**CsSrCl3 (Cm): finding the right strain along [100] under uniaxial stress for a target uniaxial stress**

This search looks for the strain along [100] under uniaxial stress that brings the uniaxial stress of CsSrCl3 (Cm) to -0.120 GPa (tolerance 0.020 GPa). Calculations use PBEsol in VASP 6.6.1. The available settings are limited to -1.5, -0.75, +0.75 and +1.5 %, and the answer must be sought among these.

At +0.75 % the first run comes out at 0.133 GPa. With the value too high and knowing that more stretching needs more tensile stress, we step over to -1.5 %. That run gives -0.250 GPa.

The linear estimate says about -0.74 %. We ran the nearest available setting, -0.75 %, and got -0.130 GPa. Close enough to -0.120 GPa, so we're done.